The question considered is which of 8 crystals of space group P6_3/m reaches an elastic constant C12 of 36.2 GPa, with a tolerance of 6.0 GPa. The elastic constant C12 is computed candidate by candidate, with PET-OMAD-S in UPET.

Each candidate's mean nearest-neighbour distance has already been calculated. The values are given in the table below.

| candidate | mean nearest-neighbour distance (Å) |
|---|---|
| Si3N4 | 1.737 |
| InMo3Te3 | 2.834 |
| LaCl3 | 2.959 |
| Si3Sb4 | 2.626 |
| InMo3S3 | 2.555 |
| Ge3N4 | 1.836 |
| Sn3P4 | 2.522 |
| Sn3N4 | 2.031 |

Earlier results for crystals of space group P6_3/m show that those with a larger mean nearest-neighbour distance mostly have a lower elastic constant C12. This guides the choice of the next candidate. The first calculation, for Ge3N4, yields 152.3 GPa. The value is above the target. Next comes a crystal with a larger mean nearest-neighbour distance: InMo3S3, at 2.555 Å. Its result is 7.5 GPa. A linear estimate from the last two results places the target near a mean nearest-neighbour distance of 2.412 Å. The closest remaining candidate is Sn3P4, at 2.522 Å, which yields 35.2 GPa. The result is close enough to 36.2 GPa, so this is the crystal that was looked for. The search took three runs.